Crystals that contain manganese: selection by elastic constant C11

Which of 11 crystals that contain manganese has an elastic constant C11 of 96.6 GPa, within 10.0 GPa? Candidates are run in turn with PBEsol in GPAW. Table of formation energies for all candidates, taken from earlier calculations:

| candidate | structure | formation energy (eV/atom) |
|---|---|---|
| MnInF3 | R3m | -1.92 |
| Rb2MnF6 | Fm-3m | -2.69 |
| MnInCl3 | R3m | -0.91 |
| KMnCuS2 | I-4m2 | -0.70 |
| Mn3Si | Cu3Au type | -0.23 |
| MnCo2Si | Heusler | -0.46 |
| MnFeNi | P3m1 | 0.02 |
| CsKMnH6 | F-43m | -0.11 |
| MnInBr3 | R3m | -0.72 |
| MnRh | CsCl type | -0.06 |
| MnCd2 | P4/mmm | 0.34 |

Earlier results for crystals that contain manganese show that those with a higher formation energy mostly have a higher elastic constant C11. This guides the choice of candidates.

MnFeNi is calculated first and gives 556.9 GPa.

Since the result is above target, Rb2MnF6 is chosen for its lower formation energy of -2.69 eV/atom. It gives 29.9 GPa.

Too low. Moving to a higher formation energy, MnInF3 (-1.92 eV/atom) is calculated and yields 92.4 GPa.

This is the crystal that was looked for, and the search ends.